Among 13 films that contain zinc, one with a band gap of 2.62 eV is sought. The tolerance is 0.10 eV. Calculations use PBEsol in VASP and cover one candidate per run.

Earlier calculations give the mean nearest-neighbour distance for every candidate. The table lists them.

```json
[
  {"candidate": "MnZnTe2(11-20)", "crystal structure": "R3m", "film": "4.3 Å", "mean nearest-neighbour distance (Å)": 2.58},
  {"candidate": "ZnSiBiAs(11-20)", "crystal structure": "R3m", "film": "4.2 Å", "mean nearest-neighbour distance (Å)": 2.39},
  {"candidate": "ZnCdSeS(11-20)", "crystal structure": "R3m", "film": "6.1 Å", "mean nearest-neighbour distance (Å)": 2.36},
  {"candidate": "HgZnTe2(11-20)", "crystal structure": "P3m1", "film": "6.7 Å", "mean nearest-neighbour distance (Å)": 2.64},
  {"candidate": "Ba2ZnO3(001)", "crystal structure": "C2/c", "film": "6.2 Å", "mean nearest-neighbour distance (Å)": 2.13},
  {"candidate": "Mg4ZnO5(110)", "crystal structure": "I4/mmm", "film": "8.5 Å", "mean nearest-neighbour distance (Å)": 2.10},
  {"candidate": "LiZn(111)", "crystal structure": "Fd-3m", "film": "3.5 Å", "mean nearest-neighbour distance (Å)": 2.55},
  {"candidate": "Mg3ZnO4(110)", "crystal structure": "P4/mmm", "film": "8.5 Å", "mean nearest-neighbour distance (Å)": 2.10},
  {"candidate": "Zn3Hg2Te5(100)", "crystal structure": "I-4m2", "film": "6.6 Å", "mean nearest-neighbour distance (Å)": 2.65},
  {"candidate": "MgZnCdO3(100)", "crystal structure": "Imm2", "film": "10.0 Å", "mean nearest-neighbour distance (Å)": 1.97},
  {"candidate": "LaZnAgAs2(11-20)", "crystal structure": "P3m1", "film": "6.4 Å", "mean nearest-neighbour distance (Å)": 2.59},
  {"candidate": "Zn5Se2S3(11-20)", "crystal structure": "R3m", "film": "3.9 Å", "mean nearest-neighbour distance (Å)": 2.28},
  {"candidate": "GdZnSi(11-20)", "crystal structure": "P-6m2", "film": "10.2 Å", "mean nearest-neighbour distance (Å)": 2.58}
]
```

For films that contain zinc, earlier results link the mean nearest-neighbour distance to the band gap. A larger mean nearest-neighbour distance mostly means a smaller band gap. Candidates are chosen accordingly.

The first candidate is MnZnTe2(11-20). Its band gap comes out as 0.51 eV. The result falls short. The search moves to a smaller mean nearest-neighbour distance. The candidate is Mg4ZnO5(110), at 2.10 Å. The result is 2.56 eV. Its value meets the target of 2.62 eV within the tolerance. The search stops with this crystal.